Calculations with SevenNet-l3i5 in SevenNet were used to find the biaxial strain in the (11-20) plane that brings the in-plane stress of Zr2Al3C4 (P6_3/mmc) to 3.06 GPa within 0.70 GPa. The computed settings are restricted to -2, -1, +1 and +2 %.

The first run, at +2 %, gives 6.91 GPa. It is known that more stretching needs more tensile stress. As the value so far is too high, the next run used −1 % and yielded −3.79 GPa. From a straight line through the previous two runs, the target is expected at about +0.9 %. The next run was therefore made at +1 % and gives 3.55 GPa. This is within the tolerance, and the search ends after three runs.